Finding the biaxial strain in the (010) plane at which TaReMo2S8 (Pmm2) reaches a target volume per atom

To find the biaxial strain in the (010) plane that brings the volume per atom of TaReMo2S8 (Pmm2) to 17.433 Å³ (tolerance 0.020 Å³), we ran a series of r2SCAN+D3(BJ) calculations in VASP 6.6.1. Only the settings -1.5, -1, -0.5 and 0 % are accessible in the present set of runs.

A first calculation at -0.5 % results in 17.766 Å³. At this stage the result was too high. It is known that stretching a crystal usually gives it more volume, so -1 % was chosen next, giving 17.601 Å³.

A straight line through the last two runs reaches the target at about -1.51 %. The nearest available setting, -1.5 %, gives 17.440 Å³. Since this result is within the tolerance, no further runs were needed. In total, the search took three runs.